The search covers 12 crystals of space group Cm, and ends when a candidate with a band gap of 3.2 eV, within 0.1 eV, is found. Each GLLB-SC calculation is done in GPAW. All structures used here had previously been relaxed with LDA. For each candidate, the mean atomic mass is known in advance:

<table>
<tr><th>candidate</th><th>mean atomic mass (u)</th></tr>
<tr><td>Be2TeSe</td><td>56</td></tr>
<tr><td>SiGeN2O</td><td>29</td></tr>
<tr><td>Ge2TeS</td><td>76</td></tr>
<tr><td>AlGa6InAs6P2</td><td>67</td></tr>
<tr><td>GaIn2P3</td><td>65</td></tr>
<tr><td>AlIn3As4</td><td>84</td></tr>
<tr><td>AlIn2As2P</td><td>73</td></tr>
<tr><td>SbAs5Te5Se4</td><td>97</td></tr>
<tr><td>Ga3AlN4</td><td>37</td></tr>
<tr><td>ZnCd3Se4</td><td>90</td></tr>
<tr><td>Zn5CdTeSe3S2</td><td>72</td></tr>
<tr><td>Ge5Te4S</td><td>91</td></tr>
</table>

For crystals of space group Cm, previous results suggest that the band gap is mostly smaller when the mean atomic mass is higher, and the candidates are chosen with this in mind.

The search starts with Ge5Te4S, which gives 0.6 eV. Since this lies below the target, the next candidate is Be2TeSe, with a lower mean atomic mass of 56 u. It gives 3.2 eV. Be2TeSe meets the target with 3.2 eV, after two runs.